Tuning the pressure of GaCuSe2 (chalcopyrite) by biaxial strain in the plane normal to [001]

The question here is which biaxial strain in the plane normal to [001] gives GaCuSe2 (chalcopyrite) a pressure of -1.30 GPa, within 0.06 GPa, and we settled it with LDA calculations in the unnamed plane-wave code. The available runs are restricted to +0.75, +1.5, +2.25 and +3 %, and intermediate settings were not computed.

A first calculation at +1.5 % yields -0.88 GPa. Given that stretching a crystal lowers the pressure in it, a value that is too high points toward +2.25 %, and the run there gave -1.29 GPa. With -1.29 GPa at +2.25 %, the target of -1.30 GPa is met, and the search ends after two runs.